The target is a minimum direct gap of 1.560 eV for PbTiO3 (cubic perovskite), with a tolerance of 0.006 eV. The pressure is varied, and each setting is calculated with PBE in VASP. Only the values 0, 4, 8, 12 and 16 GPa can be sampled in the calculations.

At 0 GPa, the first run gives 1.649 eV.

Run one used the outermost setting, and the value came out too high. The remaining settings are all on one side. The search moved to 4 GPa. This run gave 1.622 eV.

The last two runs, joined by a straight line, point to about 13.2 GPa. At 12 GPa, the nearest available setting, the result is 1.564 eV.

This result lies close enough to the target of 1.560 eV. The search stops after three runs.